This search uses PBE in VASP to find out at which biaxial strain in the (0001) plane the minimum direct gap of Ca2MgZn3O6 (R3) comes to 1.784 eV, within 0.004 eV. For this, the options are -3, -2, -1 and 0 %, with nothing outside that list.

The search opens with a run at 0 %. The result is 1.719 eV. Run one used an extreme setting, and its value was too low. That leaves settings on one side only, and -1 % comes next, giving 1.759 eV. The last two runs, joined by a straight line, suggest about -1.6 %. At -2 %, the nearest setting on offer, the result is 1.781 eV. That is within tolerance of the target, so the search stops here after three runs.